Calculations with PBE+D3(BJ) in VASP are used to find the biaxial strain in the (0001) plane that brings the in-plane stress of MoSe2 (P6_3/mmc) to 2.23 GPa, within 0.40 GPa. Calculations can be done at -2, -1, +1 and +2 % and at no other setting.

A first calculation at +2 % yields 4.11 GPa. It is known that more stretching needs more tensile stress. With the current value too high, the search continues at +1 %, which yields 2.13 GPa. This agrees with 2.23 GPa to within the tolerance, and the search is complete.